Which of 12 crystals of space group R-3c has a Debye temperature of 246 K, within 20 K? We calculate the Debye temperature for one candidate at a time with PBEsol in GPAW. Before starting, we gather the mean nearest-neighbour distances of the candidates from earlier calculations, as shown in the table below.

```
candidate,mean nearest-neighbour distance (Å)
GaF3,1.92
CdSe3C,2.04
LuBSe3,2.11
LuBO3,1.55
NbAl5,2.74
AlF3,1.82
CdGeO3,1.97
InF3,2.08
ZnSiO3,1.70
AlBO3,1.49
CdCS3,1.90
ZrHgS3,2.49
```

Previous results for crystals of space group R-3c point to a simple trend, in which those with a larger mean nearest-neighbour distance mostly have a lower Debye temperature. The choice of candidates follows this trend.

Starting with CdCS3, we get 279 K.

Too high, so we move to a larger mean nearest-neighbour distance and try GaF3 (1.92 Å). Its result is 451 K.

GaF3 takes us further from the target, which the rule of thumb does not predict. The mean nearest-neighbour distance alone does not decide the outcome, so the search goes on. To bring the result down, we choose LuBSe3, whose mean nearest-neighbour distance is larger at 2.11 Å. The calculation gives 236 K.

The result for LuBSe3, 236 K, is close enough to 246 K. It took three runs.